Dependence of the band gap of Al2O3 (C2/m) on pressure

This section determines, by HSE06@PBE calculations in GPAW, the pressure for which the band gap of Al2O3 (C2/m) is 6.603 eV, within 0.020 eV. Before these calculations, the structures had been relaxed with PBEsol. The setting can take only the values 0, 2.5, 5, 7.5 and 10 GPa, and no others are available for calculation.

Starting at 2.5 GPa, the calculation gives 6.495 eV. Since the value is too low and its dependence on the setting is not yet known, a further run is made at 0 GPa. It gives 6.378 eV.

A linear estimate from the last two runs places the target near 4.8 GPa. The closest available setting is 5 GPa, which gives 6.611 eV. As this is within the tolerance of the target value, no further runs were made. The search required three runs.